For 11 crystals that contain copper, a Young's modulus of 154.23 GPa is sought, within 4.00 GPa. One candidate at a time is calculated, using PET-OMAD-S in UPET. The volume per atom of each candidate is known from earlier calculations. The values are listed below.

| candidate | structure | volume per atom (Å³) |
|---|---|---|
| TiAlCu | I4mm | 14.1 |
| Al8Cu3Ir | C222 | 14.8 |
| Cu5AgSn2 | Pm | 14.6 |
| InCuSn2P4 | I-4 | 23.1 |
| AlCu3Rh2O6 | C2/m | 11.0 |
| Cd2Cu4Sn2Te7S | Cm | 28.3 |
| SrHfCu8Ge2 | Cmmm | 14.5 |
| ZnCu3S4 | P-43m | 17.4 |
| CuAg | P4/mmm | 14.0 |
| AlCu6Ge | Pmm2 | 12.1 |
| Mg2AlCuSe4 | I-42m | 23.6 |

For crystals that contain copper, earlier results indicate that a larger volume per atom mostly goes with a lower Young's modulus. The candidates are chosen with this in mind. First, Cu5AgSn2 is calculated. The result is 102.72 GPa. The result is too low. A smaller volume per atom is therefore sought. AlCu3Rh2O6 is chosen (11.0 Å³), and it gives 152.51 GPa. With this crystal, the search is complete after two runs.